Which of 9 crystals of space group R-3 that contain oxygen has a band gap of 4.35 eV, within 0.10 eV? The search answers this by calculating one candidate at a time with HSE06 in the unnamed plane-wave code. Atomic positions and cells were relaxed beforehand with PBEsol.

Each candidate appears below with its known mean atomic mass.

| candidate | mean atomic mass (u) |
|---|---|
| La2MnCdO6 | 54 |
| La2AlGaO6 | 47 |
| La2MnZnO6 | 49 |
| CdSnO3 | 56 |
| CaLa2MnO6 | 47 |
| TiNiO3 | 31 |
| AlGaO3 | 29 |
| Sr3TeO6 | 49 |
| MgSnO3 | 38 |

Within crystals of space group R-3 that contain oxygen, the band gap is mostly smaller where the mean atomic mass is higher. This rule from earlier results directs the search. La2MnZnO6 is calculated first. It gives 3.35 eV. This result is too low. A crystal with a lower mean atomic mass is therefore next. This is MgSnO3, with a mean atomic mass of 38 u. It gives 4.43 eV. The target of 4.35 eV is reached within the tolerance. This crystal is the answer, found after two runs.